# Reaching a chosen in-plane stress in GaAs (zinc blende) by adjusting biaxial strain in the (111) plane

For GaAs (zinc blende), we search for the biaxial strain in the (111) plane that yields an in-plane stress of -4.246 GPa, allowing a deviation of 0.600 GPa. Each trial is a calculation with PBEsol in GPAW. A run is possible at each of -3, -1.5, +1.5 and +3 %, and these are the only settings we can use.

The first run, at +3 %, gives 4.128 GPa.

The result up to this point is too high. It is known that more stretching needs more tensile stress, so the setting has to be shifted accordingly, and with +1.5 % the calculation gives 2.221 GPa.

The linear estimate based on the two most recent runs is about -3.6 %. Since -3 % is the nearest setting available, we calculate there and find -5.369 GPa.

The target lies between the results at -3 % and +1.5 %, so the next run is at -1.5 %, between the two. It gives -2.540 GPa.

Between the neighbouring settings -3 % and -1.5 % the result passes the target of -4.246 GPa, but neither of them lands within the tolerance. The search therefore stops here, with -3 % as the closest setting at -5.369 GPa. Drawing a straight line between the two results, one would expect to hit the target at about -2.4 %.